# Searching crystals that contain oxygen for a wanted density

We search 13 crystals that contain oxygen for one with a density of 4.8 g/cm³, allowing 0.1 g/cm³ either way. Each candidate is calculated on its own, with CHGNet 0.3.0 in the chgnet package.

The mean atomic mass is already known for every candidate. Here it is:

```
candidate   structure  mean atomic mass (u)
Nb3MoO6            R3                    47
MgZn4Cd3O8       P3m1                    47
TiMnO3            R3c                    30
SrZrO3           Amm2                    45
Ba2TaBiO6        C2/m                    76
GaBO3            R-3c                    26
AlPO4         P-42_1m                    20
LaLu2FeO6        Amm2                    64
GeO2         I4_1/amd                    35
VCoO4            Cmmm                    29
Zr2HfTiO8        Amm2                    45
Si2SnO6          C222                    30
TiTa2NbO8        Immm                    53
```

Earlier results tell us something useful about crystals that contain oxygen: when the mean atomic mass is higher, the density is mostly higher as well. This guides which candidate we pick.

The first candidate is AlPO4, which gives 4.1 g/cm³. The value is below the target. We move to a higher mean atomic mass and pick GaBO3, with 26 u, which gives 4.8 g/cm³. This crystal meets the target of 4.8 g/cm³, so no more candidates need to be checked. In total the search took two runs.